This exercise finds the share of Ga replaced by In giving MgGa2O4 (spinel) a lattice parameter a of 8.998 Å, within 0.030 Å. All runs are PBE calculations in VASP. The calculations can be set up for the following settings and no others: 0, 25, 50, 75 and 100 %.

At 75 %, the first calculation yields 8.913 Å. This is too low, and one run does not show which way to go. A second run at 50 % gives 8.767 Å.

The linear estimate from the last two runs is about 90 %. We use the closest setting, 100 %, and get 9.051 Å. Between the neighbouring settings 75 % and 100 % the result passes the target of 8.998 Å, yet neither falls within the tolerance. The closer one is 100 %, at 9.051 Å. By linear interpolation the target would be reached at about 90 %.